Setting the band gap of WN2 (P6_3/mmc) through the strain along [0001] under uniaxial stress

At what strain along [0001] under uniaxial stress does WN2 (P6_3/mmc) reach a band gap of 1.398 eV, to within 0.020 eV? I run PBE calculations in FLEUR to answer that. The available runs cover -2.4, -1.2, 0, +1.2 and +2.4 %, with nothing in between.

My first run is at +1.2 %. It gives 1.107 eV.

The value is too low. With only one run I cannot tell the direction, so I try 0 % next and get 1.223 eV.

The value moves toward the target without reaching it, so I go on to -2.4 % and get 1.407 eV.

It falls within the tolerance, which ends the search after three runs.

Interpolating between the results, I estimate exactly 1.398 eV at about -2.28 %.